The aim was a volume per atom of 30.39 Å³ for AlGa2Sb3 (Imm2), within 0.02 Å³, by adjusting the strain along [100] under uniaxial stress. All runs were PBE calculations in VASP 6.6.1. We can run at 0, +1, +2 and +3 %, but not at anything in between or beyond those.

Starting at +1 %, I obtained 30.24 Å³.

Because stretching a crystal usually gives it more volume, a value that is too low tells you which side of the range to search. I therefore went to +2 % and got 30.40 Å³.

That falls within the tolerance, so no further runs were needed.